r2SCAN calculations in GPAW locate the biaxial strain in the (001) plane that gives CeO2 (fluorite) a strain normal to the plane of −0.41 %, within 0.09 %. We can run calculations only at -1.5, -0.75, +0.75 and +1.5 %.

The search begins at +1.5 %, which gives −0.84 %. The current result is too low, and a crystal that is stretched in a plane usually gets thinner across it. The search therefore tries −0.75 % next and obtains 0.45 %.

The linear estimate from the last two runs puts the target near +0.75 %. We run the closest setting, +0.75 %, and get −0.43 %. This lies within the tolerance around the target of −0.41 %, so the search stops after three runs.